### Finding the biaxial strain in the (001) plane that gives LaNbPb2O6 (Amm2) the wanted in-plane stress

At what biaxial strain in the (001) plane does LaNbPb2O6 (Amm2) reach an in-plane stress of 1.835 GPa, within 0.200 GPa? To find out, I run calculations with MACE-MPA-0+D3(BJ) in MACE. Runs are possible only at the following settings: -1.5, -0.75, +0.75 and +1.5 %.

The run at +0.75 % comes out at 0.915 GPa.

The value so far is too low. Since more stretching needs more tensile stress, the next run moves to +1.5 %, which gives 1.760 GPa. The result is within the tolerance, so no further runs are needed. The search took two runs in total.